The aim is to find the biaxial strain in the (0001) plane at which Ba2H3NO6 (P-62m) has a minimum direct gap of 4.753 eV, within 0.020 eV. Each run is a GLLB-SC calculation in GPAW 26.7.0. The structures used here come from an earlier relaxation with PBEsol. The choice of setting is restricted to 0, +1.2, +2.4 and +3.6 %.

The first run, at 0 %, gives 4.331 eV. Because the first run sat at the edge of the range and its value was too low, the search can only move in one direction. +1.2 % is next and yields 4.468 eV.

A straight line through the last two runs reaches the target at about +3.7 %. The nearest available setting is +3.6 %, which gives 4.757 eV. This matches the target within tolerance. Three runs in total.

The table lists every run above in the order of execution.

```json
[
  {"strain (%)": 0, "minimum direct gap (eV)": 4.331},
  {"strain (%)": 1.2, "minimum direct gap (eV)": 4.468},
  {"strain (%)": 3.6, "minimum direct gap (eV)": 4.757}
]
```